## Finding the strain along [001] under uniaxial stress that gives Sn (I4_1/amd) a target Fermi velocity

At what strain along [001] under uniaxial stress does the Fermi velocity of Sn (I4_1/amd) come to 12.952 ×10⁵ m/s, within 0.030 ×10⁵ m/s? To find out, we ran SCAN calculations in VASP 6.6.1 at several settings. These calculations start from structures that had already been relaxed with r2SCAN. The calculations can only be carried out at -1.2, 0, +1.2 and +2.4 %, so the answer has to come from among these settings.

The search begins at -1.2 %, where the value is 13.329 ×10⁵ m/s. The first run used the setting at the very end of the range, and its result came out too high. That leaves only the settings on one side of it, so the next run used 0 %, which gave 13.156 ×10⁵ m/s. From a straight line through the previous two points, the target should lie at roughly +1.4 %. Running at the nearest setting, +1.2 %, gives 12.970 ×10⁵ m/s. That is close enough to the target of 12.952 ×10⁵ m/s, and no further runs are needed.